We look for a crystal among 14 films with (100) faces with a band gap of 3.005 eV. A deviation of up to 0.200 eV is accepted. Each candidate is calculated separately with Quantum ESPRESSO at the PBE level. Earlier calculations cover the mean nearest-neighbour distance of each candidate. The values are collected in this table.

```
candidate        crystal structure    film  mean nearest-neighbour distance (Å)
NbW2Si6(100)                  C2/m  11.9 Å                                2.527
Cd3TeSeS(100)                 Imm2   4.4 Å                                2.579
TiMo5(100)                    P2/m  11.0 Å                                2.613
Pb3SeS2(100)                  C2/m  12.9 Å                                2.823
ZrO2(100)                 I4_1/amd   8.1 Å                                2.009
ZnSiO3(100)                   C2/m   5.9 Å                                1.729
Bi2SeO2(100)                I4/mmm   5.9 Å                                2.417
Sr4Sb2O(100)                I4/mmm   7.5 Å                                2.869
HfO2(100)                   Pca2_1   7.9 Å                                2.009
AlNiCu(100)                   I4mm   7.4 Å                                2.456
Hf3NbN4(100)                  C2/m  10.4 Å                                2.154
Sc2Al3GaN6(100)               C2/m   9.1 Å                                1.975
MgZnF4(100)                P-42_1m   7.1 Å                                1.975
NbAlO4(100)                   C2/m   5.8 Å                                1.856
```

Among films with (100) faces, a larger mean nearest-neighbour distance mostly goes with a smaller band gap. This comes from earlier results. It helps us pick the next candidate.

The search begins with Sr4Sb2O(100), which gives 0.000 eV. The value falls short. Hf3NbN4(100) has a smaller mean nearest-neighbour distance, namely 2.154 Å. We calculate it and get 0.000 eV. The result is below the target. The next candidate should have a smaller mean nearest-neighbour distance. We take ZnSiO3(100), whose mean nearest-neighbour distance is 1.729 Å, and get 3.031 eV. This crystal meets the target of 3.005 eV within the tolerance. We stop here, after three runs.